We have 8 crystals that contain oxygen. We want one whose minimum direct gap is 1.44 eV, give or take 0.08 eV. The minimum direct gap comes from LDA calculations in VASP 6.6.1, one crystal after another.

Earlier calculations give the formation energy of each candidate:

| candidate | structure | formation energy (eV/atom) |
|---|---|---|
| InHO2 | Pmn2_1 | -1.763 |
| LaInO3 | P3m1 | -2.728 |
| Sr2ZrPbO6 | P4/mmm | -2.826 |
| La2ScNbO7 | Ama2 | -3.692 |
| La2LuAlO6 | R-3 | -3.774 |
| CaMgPt3O8 | R3m | -1.641 |
| HfGe2SnO8 | I-4m2 | -2.442 |
| Sr2NbGaO6 | P4/mmm | -3.099 |

Earlier results for crystals that contain oxygen give a useful rule. A higher formation energy mostly comes with a smaller minimum direct gap. So the formation energy guides the choice. We calculate La2LuAlO6 first. It gives 4.19 eV. The result is above the target. Next: a crystal with a higher formation energy, namely CaMgPt3O8 (-1.641 eV/atom). Result: 1.37 eV. This is the crystal we wanted. It took two runs.